Which of the crystals that contain tantalum has the Debye temperature we need

We are looking among 11 crystals that contain tantalum for one with a Debye temperature of 382.25 K, to within 10.00 K. Each candidate is calculated separately with PET-OMAD-S in UPET.

Each candidate's mean atomic mass is known in advance and given below.

```
candidate	structure	mean atomic mass (u)
TaWC	P3m1	125.6
Ta3Nb3GaPt	R3	135.8
TiTaRuW	F-43m	128.4
Ti2TaRu3	P4/mmm	96.6
Ta5VC6	P-3m1	85.6
TaV5N6	P-62m	43.3
ZrTaW	Imma	152.0
TaNbSbPS2	Pm	81.8
HfTaCN	P4/mmm	96.4
Ta2Nb2VN5	P-6m2	66.9
Ta4NbVN6	P-6	79.3
```

For crystals that contain tantalum, earlier results show a Debye temperature that is mostly lower where the mean atomic mass is higher. We let this guide which candidate to try.

1. Our first calculation is for Ta2Nb2VN5: 655.45 K.
2. Above target, so we go to TaWC, whose mean atomic mass is higher at 125.6 u. Result: 386.77 K.

That is close enough to 382.25 K, and this crystal is the one we were after.